In this example we had 10 crystals of space group P-4m2 and wanted to find one with a mean nearest-neighbour distance of 2.592 Å, within 0.020 Å. We calculated the mean nearest-neighbour distance with r2SCAN+D3(BJ)-ATM in the unnamed code, one candidate at a time. Before starting, we collected the known mean atomic mass of each candidate in a table.

| candidate | mean atomic mass (u) |
|---|---|
| Ga2SbP | 73 |
| Zn2SeS | 60 |
| MgCdSe2 | 74 |
| HgZnTe2 | 130 |
| In2PN | 69 |
| Al2Ga3InN6 | 38 |
| Zn3CdTe4 | 102 |
| Al3CuP2Se2 | 46 |
| CdHg3Te4 | 153 |
| InCuTe2 | 108 |

Our choice was guided by earlier results for crystals of space group P-4m2. In those, a higher mean atomic mass had mostly come with a larger mean nearest-neighbour distance.

We started with Al3CuP2Se2. Its mean nearest-neighbour distance was 2.375 Å. The last value was too low, so we looked for a higher mean atomic mass. With 74 u, MgCdSe2 fit, and it gave 2.585 Å. Since this matched the target of 2.592 Å closely enough, we had found the crystal we wanted.